### Strain along [001] under uniaxial stress needed for the target volume per atom of BaSrZr2O6 (Pmm2)

At which strain along [001] under uniaxial stress does the volume per atom of BaSrZr2O6 (Pmm2) come to 14.1 Å³, within 0.1 Å³? We answer this with PBEsol calculations in the unnamed plane-wave code. Only the settings -3, -1.5, 0, +1.5 and +3 % are available for runs.

The first result, at 0 %, is 14.4 Å³.

The value so far is too high. Since stretching a crystal usually gives it more volume, the next run used −3 %, which gave 14.1 Å³. That lies within tolerance of the target of 14.1 Å³. The search ends after two runs.